We want to find which of 8 crystals with the zinc-blende structure that contain germanium has a density of 8.45 g/cm³, within 0.10 g/cm³. We calculate the density for one candidate at a time with SevenNet-l3i5 in SevenNet 0.13.0.

Each candidate comes with a known mean atomic mass, listed in the table below.

```
candidate,mean atomic mass (u)
TiGe,60.25
NiGe,65.66
TaGe,126.79
RhGe,87.77
GePb,139.91
SiGe,50.36
CoGe,65.78
GeSn,95.67
```

Among crystals with the zinc-blende structure that contain germanium, a higher mean atomic mass mostly goes with a higher density, according to earlier results. This guides which candidate I pick next.

Our first calculation treats NiGe and gives a density of 5.93 g/cm³. Because the result is too low, we move to a higher mean atomic mass and choose TaGe (126.79 u). Its result is 8.46 g/cm³. That is close enough to 8.45 g/cm³, and the search ends with this crystal.